Runs with rigid-ion Morse in LAMMPS are to find the biaxial strain in the (11-20) plane at which the volume per atom of Mn3Co2O5 (R-3m) is 10.27 Å³, within 0.01 Å³. Only -2.25, -1.5, -0.75 and 0 % are available as settings.

First run at 0 %: 10.37 Å³. Because stretching a crystal usually gives it more volume and the current value is too high, −1.5 % is tried next. It gives 10.17 Å³. By a linear estimate the target lies at about −0.75 %. Next run at −0.75 %, the nearest setting: 10.27 Å³. That meets the target of 10.27 Å³ within tolerance after three runs. Search complete.